The question addressed is which of 11 crystals of space group Amm2 reaches a maximum zone-centre phonon frequency without LO shift of 832.3 cm⁻¹, within 10.0 cm⁻¹. The maximum zone-centre phonon frequency without LO shift is obtained candidate by candidate from MACE-MPA-0 calculations in MACE. The mean atomic mass of each candidate is already known and is listed below.

| candidate | mean atomic mass (u) |
|---|---|
| Ni2Pd4Si3 | 69.70 |
| Mg2ZnGeO4 | 31.33 |
| Ni3Pd2PtSi3 | 74.25 |
| La2Al4Ag3Au3 | 108.36 |
| PbTiO3 | 60.61 |
| NaLaTi2Se6 | 73.15 |
| Zn2Be | 46.59 |
| PdWMoSi3 | 78.41 |
| Ga3InAsN3 | 55.12 |
| Li8SiSnO8 | 18.35 |
| ZrHfTi2S8 | 51.83 |

The choice of candidates is guided by earlier results for crystals of space group Amm2, in which a higher mean atomic mass mostly accompanies a lower maximum zone-centre phonon frequency without LO shift.

The search begins with Zn2Be, which gives 368.7 cm⁻¹.

As the result falls short of the target, the next candidate should have a lower mean atomic mass. Li8SiSnO8, at 18.35 u, is chosen and yields 829.7 cm⁻¹.

This result matches the target within the tolerance, so the crystal is the one being looked for. The search required two runs.